For Cu3SeC (Pmmm), the strain along [100] under uniaxial stress is varied until the volume per atom is 13.97 Å³ within 0.01 Å³. Each run is a PBE calculation in VASP. We can run at 0, +0.5, +1 and +1.5 %, nothing in between.

At 0 % the result is 13.94 Å³.

Current result too low, and stretching a crystal usually gives it more volume, so the search moves to +0.5 %. Result: 13.97 Å³. This is within the tolerance, so the search ends.